For AlGa2In3P6 (Pm), the shear strain between [010] and [100] is sought at which the band gap equals 1.120 eV within a tolerance of 0.010 eV. The calculations are done with PBEsol+D3 in SIESTA. The geometries used here come from a relaxation carried out beforehand with r2SCAN. A run may be performed at each of the settings 0, +2.25, +4.5 and +6.75 %, but at no other setting.

A first run is made at 0 %. It gives 1.151 eV.
The first run, at the extreme setting, gave a value that was too high, which leaves only one direction open. The run at +4.5 % comes next and yields 1.034 eV.
The target lies between the results at 0 % and +4.5 %, so the next run is made at +2.25 %, which lies between them. It gives 1.117 eV.
This result is acceptable within the tolerance, which ends the search.